## Biaxial strain in the (001) plane required for a target mean nearest-neighbour distance in ZrHf2S6 (C2/m)

Goal: a mean nearest-neighbour distance of 2.508 Å for ZrHf2S6 (C2/m), within 0.002 Å, set by biaxial strain in the (001) plane. All runs are PET-OMat-S+D3(BJ) calculations in UPET. Only the following settings are available for runs: -4.5, -3, -1.5 and 0 %.

Run 1 is at −3 %: 2.520 Å. The current value is too high, and stretching a crystal usually moves its atoms apart. The search therefore moves to −4.5 %. The result there is 2.509 Å. The result lies within the tolerance, and no further runs are needed.